The question is which of 12 crystals of three elements has a Debye temperature of 188.18 K, within 20.00 K. The Debye temperature is calculated with optB88-vdW in VASP 6.6.1, one candidate at a time. The volume per atom of each candidate is known from earlier calculations and is listed in the following table.

\begin{tabular}{lr}
\hline
candidate & volume per atom (Å³) \\
\hline
Pb2TeSe (R-3m) & 32.3 \\
SrTiO3 (cubic perovskite) & 12.1 \\
AuPd2Sn (P4/mmm) & 17.3 \\
NbAlRu2 (Heusler) & 14.8 \\
LiMgBi (half-Heusler) & 26.4 \\
AlRu2Mo (Heusler) & 14.3 \\
Sn2TeSe (R-3m) & 30.2 \\
Ba3PbO (Pm-3m) & 33.4 \\
Ca3PbO (Pm-3m) & 22.5 \\
NbNiSi (half-Heusler) & 15.2 \\
Li2TiAl (Heusler) & 14.7 \\
TaAlRu2 (Heusler) & 14.8 \\
\hline
\end{tabular}

The choice was guided by earlier results for crystals of three elements, in which a larger volume per atom usually accompanied a lower Debye temperature. Starting with LiMgBi, the calculation gives a Debye temperature of 230.58 K. This is too high, so a crystal with a larger volume per atom is taken next: Sn2TeSe, with a volume per atom of 30.2 Å³. It gives 229.16 K. Too high a value calls for a larger volume per atom, so Pb2TeSe, with 32.3 Å³, follows and gives 189.05 K. This crystal is therefore the one that was sought, and the search ended there.